Calculations with PBE+D3(BJ) in VASP are used to locate the biaxial strain in the (010) plane at which the mean nearest-neighbour distance of V2WMoS8 (Pmm2) equals 2.359 Å to within 0.001 Å. Runs are available only at -1.6, -0.8, 0, +0.8 and +1.6 %.

A first calculation at 0 % yields 2.353 Å. The last result is too low. Given that stretching a crystal usually moves its atoms apart, the search continues with +0.8 %. The result there is 2.359 Å. The search is complete after two runs, since this value is within the tolerance.